The search covers 9 crystals with the Heusler structure. Sought: an elastic constant C44 of 44 GPa within 5 GPa, calculated with PBEsol in the unnamed plane-wave code, one candidate per run.

Known mean nearest-neighbour distance per candidate, taken from previous calculations:

| candidate | mean nearest-neighbour distance (Å) |
|---|---|
| V2FeW | 2.55 |
| AlCu2Ru | 2.54 |
| MnGaCo2 | 2.44 |
| AlGaNi2 | 2.48 |
| InNi2Ag | 2.63 |
| VMn2Si | 2.42 |
| Al2NiPt | 2.57 |
| TmInAu2 | 2.98 |
| LiAg2Sn | 2.84 |

For crystals with the Heusler structure, mean nearest-neighbour distance and elastic constant C44 have mostly moved in opposite directions in earlier results: a larger mean nearest-neighbour distance, a lower elastic constant C44. Candidates are picked accordingly.

Starting with VMn2Si, the elastic constant C44 comes out as 160 GPa.

The result is too high. The next candidate is TmInAu2, with a larger mean nearest-neighbour distance of 2.98 Å. It gives 32 GPa.

Since the value is below the target, LiAg2Sn follows, with its smaller mean nearest-neighbour distance of 2.84 Å. It gives 47 GPa.

That matches the target within tolerance. The search ends with this crystal.